This section finds, by LDA calculations in GPAW, the pressure at which the band gap of ScAl2BiO6 (I-42m) comes within 0.005 eV of 2.765 eV. Calculations are available only at 0, 2.5, 5, 7.5 and 10 GPa.

The first run, at 5 GPa, gives 2.719 eV.

The value falls short of the target. One run does not show which way to go, so the next is at 0 GPa, giving 2.666 eV.

A straight line through the last two results puts the target near 9.3 GPa. At 10 GPa, the nearest setting available, the value is 2.763 eV.

This is within the tolerance of the target, and the search ends.

All runs described above are listed below in the order in which they were carried out.

<table>
<tr><th>pressure (GPa)</th><th>band gap (eV)</th></tr>
<tr><td>5</td><td>2.719</td></tr>
<tr><td>0</td><td>2.666</td></tr>
<tr><td>10</td><td>2.763</td></tr>
</table>